## A crystal with a chosen maximum atomic spin moment among crystals that contain europium

Which of 12 crystals that contain europium has a maximum atomic spin moment of 6.531 μB, within 0.007 μB? We calculate the maximum atomic spin moment for one candidate at a time, using PBEsol in VASP 6.6.1.

Below is the volume per atom of each candidate. These numbers are from earlier calculations.

```
candidate	volume per atom (Å³)
EuS (rock salt)	23.3
SrEuSi4 (I-4m2)	20.8
EuPd2Si2 (I4/mmm)	17.2
EuSnCl2O2 (P4mm)	17.1
Eu2ZnAl3 (R-3m)	20.5
BaEuV2O6 (P4/mmm)	11.5
EuTe (rock salt)	32.3
SrEuTl4 (P-6m2)	29.5
KEuAu2As2 (P-3m1)	24.7
EuPbS2 (R-3m)	25.1
EuAl3Ru2 (P6/mmm)	17.3
EuZnSi (Immm)	20.5
```

Earlier results for crystals that contain europium show a trend. Those with a larger volume per atom mostly have a larger maximum atomic spin moment. I used this to choose the next candidate.

1. The first candidate is BaEuV2O6. Its maximum atomic spin moment comes out as 6.418 μB.
2. This is too low. So we pick a crystal with a larger volume per atom: EuAl3Ru2, with 17.3 Å³. It gives 6.480 μB.
3. A straight line through the last two results puts the target at a volume per atom of about 22.1 Å³. Of the crystals left, EuS comes closest, at 23.3 Å³. It gives 6.530 μB.

The value is close enough to 6.531 μB. This crystal is the answer.